The pressure that gives Ti6TaVC4 (Cm) a chosen lattice parameter c

At which pressure does the lattice parameter c of Ti6TaVC4 (Cm) reach 6.017 Å? A deviation of 0.006 Å is allowed. The runs use SevenNet-0 in SevenNet 0.13.0. The settings at which a calculation may be performed are restricted to 0, 3, 6 and 9 GPa.

The first result is 5.939 Å. It comes from the run at 9 GPa.

So far the result was too low. It is known that pressure usually shortens the lattice parameters. That pointed to 6 GPa as the next setting. The run gave 5.977 Å.

Draw a straight line through the last two results. It meets the target near 2.8 GPa. The closest setting is 3 GPa, which gives 6.019 Å.

The target is 6.017 Å, and this is within the tolerance. We stop here.